This entry tracks a search for the biaxial strain in the (10-10) plane that brings the band gap of ZnAlAsS (R3m) to 1.179 eV, within 0.020 eV, using PBEsol calculations in the unnamed plane-wave code. Calculations are available only at the following settings: 0, +1, +2 and +3 %.

A first calculation at +3 % yields 0.791 eV. The first run sat at one end of the available settings and its value came out too low. That leaves only the settings on one side, so the next run uses +1 %, which gives 1.056 eV. A straight-line estimate through the last two runs lands at about +0.1 %. Since 0 % is the nearest available setting, that was run next, giving 1.183 eV. That meets the target within the tolerance, which ends the search after three runs.